**Finding a crystal with a wanted maximum atomic spin moment among crystals of the NiAs type**

Which of 9 crystals of the NiAs type has a maximum atomic spin moment of 4.13 μB, within 0.08 μB? We compute the maximum atomic spin moment one candidate at a time with LDA in CP2K. The volume per atom of each candidate is known from earlier calculations and listed below.

| candidate | volume per atom (Å³) |
|---|---|
| CrTe | 20.907 |
| MnTe | 21.516 |
| FeSb | 16.636 |
| MnSe | 17.284 |
| CrSb | 19.003 |
| FeTe | 16.613 |
| CrAs | 14.893 |
| MnAs | 14.563 |
| FeSe | 14.694 |

Following earlier results for crystals of the NiAs type, in which a larger volume per atom mostly came with a larger maximum atomic spin moment, the choice is made accordingly.

The search begins with MnAs, at 2.78 μB. Below the target, hence CrSb next, whose volume per atom of 19.003 Å³ is larger. Result: 2.96 μB. Too low. Next is MnTe, with the larger volume per atom of 21.516 Å³, giving 4.18 μB. The result is within tolerance, so this is the crystal sought, and the search ends after three runs.